For HfTeS (single layer), the biaxial strain in its plane is to be found at which the maximum zone-centre phonon frequency without LO shift equals 278.3 cm⁻¹ to within 0.6 cm⁻¹. The question is answered by calculations with PBE, using CP2K. No settings other than 0, +0.5, +1 and +2 % were considered in the calculations.

A first run is made at 0 %. It gives 285.3 cm⁻¹. A value that was too high was obtained in the first run, which used one of the two extreme settings. The remaining candidates all lay on one side, and +0.5 % was taken next. The result was 282.0 cm⁻¹. A straight line through the last two runs reaches the target at about +1.06 %. The nearest available setting is +1 %, which gives 278.7 cm⁻¹. This value lies within the tolerance, so the search was concluded after three runs.